## Searching crystals that contain germanium for a set band gap

The task was to find, among 9 crystals that contain germanium, one whose band gap was 1.924 eV within 0.100 eV. Candidates were calculated one at a time with PBE in CP2K. All structures had first been relaxed with r2SCAN. For guidance, the mean atomic mass was already available for every candidate, as listed.

```
candidate	mean atomic mass (u)
Tl6SiGeF14 (Cmmm)	72
Si3Ge3N8 (P31c)	30
ZrTaSiGe (Pmm2)	93
Si3GeO8 (P3)	24
Si5Ge2SnC4 (Pm)	38
HfTi2GeO8 (Pmm2)	40
TaVMo8Si3Ge3 (C2)	81
Zn4SiGeO8 (P3m1)	35
Si7GeC8 (P3m1)	23
```

For crystals that contain germanium, a higher mean atomic mass had mostly come with a smaller band gap in earlier results, so the search followed that trend. The band gap of TaVMo8Si3Ge3, the first candidate, was 0.000 eV. The result was below the target, so Si5Ge2SnC4 came next, at a lower mean atomic mass of 38 u. It gave 0.000 eV. To bring the value up, we picked Si7GeC8, with a lower mean atomic mass of 23 u, and obtained 1.943 eV. This was the crystal being looked for, and the search ended there.